This search goes through 11 crystals of space group Cm until one reaches a band gap of 1.0 eV within 0.1 eV. Calculations use PBE+D3 in SIESTA, one candidate at a time. The mean atomic mass is available for each candidate beforehand:

| candidate | mean atomic mass (u) |
|---|---|
| Ga2In2Se3S | 79.8 |
| AlGa5P6 | 46.8 |
| GaInP2 | 61.6 |
| AlGaInN3 | 42.3 |
| In5SbAs4 | 99.6 |
| AlGa5As6 | 68.8 |
| AlGaIn2Sb4 | 101.7 |
| AlGa5N6 | 38.3 |
| Ga4SbAsP2 | 67.2 |
| AlGa5Sb6 | 92.2 |
| InAlN2 | 42.5 |

Among crystals of space group Cm, a higher mean atomic mass has mostly gone with a smaller band gap in earlier results. The search uses this to pick candidates. First, AlGaInN3 is calculated, giving a band gap of 1.3 eV. Above the target, so the search turns to a higher mean atomic mass. AlGa5P6, at 46.8 u, yields 1.4 eV. AlGa5P6 goes against the rule of thumb: its result is further from the target, so other factors besides the mean atomic mass matter. Since the value is too high, we choose GaInP2, whose mean atomic mass is higher at 61.6 u. The result is 1.0 eV. It is the crystal that was looked for, found after three runs.